I want to find the biaxial strain in the (100) plane at which Al3Ga3Sb4As2 (Cm) has a band gap of 0.58 eV, to within 0.02 eV. The runs use r2SCAN in GPAW 26.7.0. For reference, the settings that can be run are -2.4, -1.6, -0.8 and 0 %. Values in between cannot be computed directly.

I start at 0 %, which gives 0.79 eV. The starting point was the extreme setting, and the value it produced was too high. Because no setting lies further out, the remaining candidates are all on one side. Running -0.8 % gives 0.72 eV. The straight line through the two latest points crosses the target at roughly -2.40 %. At -2.4 %, the nearest setting, the value is 0.54 eV. The target lies between the results at -2.4 % and -0.8 %, so the next run is at -1.6 %, between them. It gives 0.64 eV. Result: no suitable setting. -2.4 % and -1.6 % are adjacent, and the target of 0.58 eV falls between their values, though neither is within the tolerance. Of the two, -2.4 % is closer, giving 0.54 eV. Linear interpolation suggests the target would be met at about -2.08 %.